Screening of crystals that contain bromine for a specified formation energy

The task is to find which of 12 crystals that contain bromine has a formation energy of -0.40 eV/atom, to within 0.06 eV/atom. The formation energy is calculated for one candidate at a time with r2SCAN+D3(BJ) in the unnamed plane-wave code.

The mean nearest-neighbour distance of each candidate is known from earlier calculations and is listed below.

```json
[
  {"candidate": "Zn6P3BrCl2", "structure": "P31m", "mean nearest-neighbour distance (Å)": 2.332},
  {"candidate": "BiTeBr", "structure": "P6_3mc", "mean nearest-neighbour distance (Å)": 3.048},
  {"candidate": "ThCaBr6", "structure": "Pmma", "mean nearest-neighbour distance (Å)": 2.969},
  {"candidate": "C5Br4", "structure": "P2_1/c", "mean nearest-neighbour distance (Å)": 1.611},
  {"candidate": "TiPBr", "structure": "P3m1", "mean nearest-neighbour distance (Å)": 2.490},
  {"candidate": "SiH22C16Br6N2F2", "structure": "P-1", "mean nearest-neighbour distance (Å)": 1.302},
  {"candidate": "LiAsBr4", "structure": "C2/m", "mean nearest-neighbour distance (Å)": 2.654},
  {"candidate": "PbH22C16Br6N2F2", "structure": "P-1", "mean nearest-neighbour distance (Å)": 1.332},
  {"candidate": "TaBr3O", "structure": "C2/m", "mean nearest-neighbour distance (Å)": 2.340},
  {"candidate": "Ag4BrCl3", "structure": "P-43m", "mean nearest-neighbour distance (Å)": 2.589},
  {"candidate": "Ag4Br3Cl", "structure": "P-43m", "mean nearest-neighbour distance (Å)": 2.618},
  {"candidate": "BiBr", "structure": "C2/m", "mean nearest-neighbour distance (Å)": 2.940}
]
```

The selection draws on earlier results for crystals that contain bromine, in which a larger mean nearest-neighbour distance has mostly been accompanied by a lower formation energy.

Starting with ThCaBr6, the formation energy comes out at -2.28 eV/atom. The value falls short of the target. We therefore moved to SiH22C16Br6N2F2, whose mean nearest-neighbour distance is smaller at 1.302 Å, and obtained -0.37 eV/atom. This crystal meets the requirement, and no further candidates need checking.